For SiO2 (P3_121), which pressure gives a lattice parameter c of 5.259 Å within 0.009 Å? Calculations with BKS in LAMMPS decide. Runs can be made only at 0, 3, 6, 9 and 12 GPa.

At 0 GPa, the first run gives 5.439 Å.
Result so far: too high. Known relation: pressure usually shortens the lattice parameters. Next setting accordingly: 3 GPa. Value: 5.363 Å.
The linear estimate is about 7.1 GPa, and the nearest setting available is 6 GPa. It gives 5.319 Å.
Estimate (straight line, last two runs): 10.1 GPa. Available setting closest to it: 9 GPa, with 5.286 Å.
By a straight line through the last two points, the target lies at about 11.5 GPa. Next run at 12 GPa, the nearest possible setting, gives 5.260 Å.
The target is 5.259 Å, and this result is within the tolerance. Total: five runs.